# Finding the biaxial strain in the (001) plane that gives GaNi2Cu2Ag3 (Pmmm) the right mean nearest-neighbour distance

To settle which biaxial strain in the (001) plane yields a mean nearest-neighbour distance of 2.6311 Å for GaNi2Cu2Ag3 (Pmmm), within 0.0005 Å, a series of PBE calculations was run in Quantum ESPRESSO. Because runs can only be performed at -3, -2, -1 and 0 %, the question comes down to choosing among these settings.

Starting at 0 %, the calculation returns 2.6203 Å. The search began at the edge of the range, where the result turned out too low. That narrowed the options to settings on one side only, and the following run, with -1 %, gives 2.6271 Å. A linear estimate from the last two runs points to roughly -1.6 %, so the next run uses the nearest available setting, -2 %, and yields 2.6297 Å. A straight line through the last two runs reaches the target at about -2.5 %. The nearest available setting is -3 %, which gives 2.6310 Å. That falls inside the tolerance, which brings the search to a close.